**Search over pressure for a prescribed minimum direct gap of CaMg2HgO4 (R3m)**

At which pressure does the minimum direct gap of CaMg2HgO4 (R3m) come to 2.200 eV within 0.020 eV? This was determined from a series of r2SCAN+D3(BJ) calculations performed with the unnamed plane-wave code. All calculations used structures that had been relaxed beforehand with PBE+D3(BJ). Runs are available at 0, 5, 10, 15 and 20 GPa and at no other settings.

A calculation at 0 GPa gives a value of 1.805 eV. Since the first run was made at an extreme setting and the value obtained was too low, the remaining settings all lie on one side. Of these, 10 GPa is the next, and it gives 2.028 eV.

A linear estimate based on the last two points places the target near 17.7 GPa. We therefore ran at 20 GPa, the closest setting available, and obtained 2.210 eV. This meets the target within the tolerance, and the search is therefore complete.

The runs discussed in this section are tabulated below in order of execution.

| pressure (GPa) | minimum direct gap (eV) |
|---|---|
| 0 | 1.805 |
| 10 | 2.028 |
| 20 | 2.210 |